Aim: find the pressure at which the volume per atom of Cd3Te2S (Cm) reaches 30.56 Å³, within 0.06 Å³. Calculations with Stillinger-Weber in LAMMPS 22 Jul 2025 answer this. Calculations can be done at 0, 0.5, 1 and 2 GPa and at no other setting.

The first run, at 0 GPa, gives 30.70 Å³.

The value is too high. We know that pressure lowers the volume per atom. So we move to 1 GPa. The result is 30.08 Å³.

The target falls between the runs at 0 GPa and 1 GPa. The run at 0.5 GPa lies between them. It gives 30.39 Å³.

No setting meets the tolerance. The neighbouring settings 0 GPa and 0.5 GPa give results on either side of 30.56 Å³. Neither is close enough. The closest is 0 GPa, with 30.70 Å³. A straight line between the two results reaches 30.56 Å³ at about 0.23 GPa.